The aim is to find the isotropic strain at which the band gap of NaLaO2 (R-3m) reaches 3.98 eV, to within 0.01 eV. The band gap is calculated with PBEsol in the unnamed plane-wave code. Calculations are available only at the following settings: -1.33, -0.58, -0.38, 0, +0.52 and +1.93 %.

The first setting tried is 0 %, and the value there is 3.92 eV. That falls short of the target, but one point alone does not indicate which way to go. A second run at -1.33 % gives 4.06 eV. The last two runs, joined by a straight line, point to about -0.57 %. The nearest setting that can be used is -0.58 %, giving 4.01 eV. The target lies between the results at -0.58 % and 0 %, so the next run is at -0.38 %, between the two. It gives 3.98 eV. That is close enough to 3.98 eV, and no further runs are made. In total four runs were needed.